Target: a band gap of 4.435 eV, within 0.200 eV. Candidates: 9 crystals that contain oxygen. Method: optB86b-vdW in VASP, one crystal per run.

We already have the mean atomic mass for all candidates, as listed here.

```
candidate         structure  mean atomic mass (u)
PbO                  P4/nmm                   112
WSO                    Cmmm                    77
NaNbO3                  R-3                    33
Ca2SiO4              I4/mmm                    25
TiPbSO2                Amm2                    64
W2SiGeO8               Cmm2                    50
BaSnO3     cubic perovskite                    61
MgZnO2                 P3m1                    30
RbWO3      cubic perovskite                    63
```

In earlier results for crystals that contain oxygen, candidates with a higher mean atomic mass mostly showed a smaller band gap. That trend guides the selection here. We start with TiPbSO2. It gives 1.084 eV. That is below the target, so the next candidate should have a lower mean atomic mass: Ca2SiO4, whose mean atomic mass is 25 u. It gives 4.348 eV. That meets the requirement, and this crystal is the one the search was after. The search took two runs.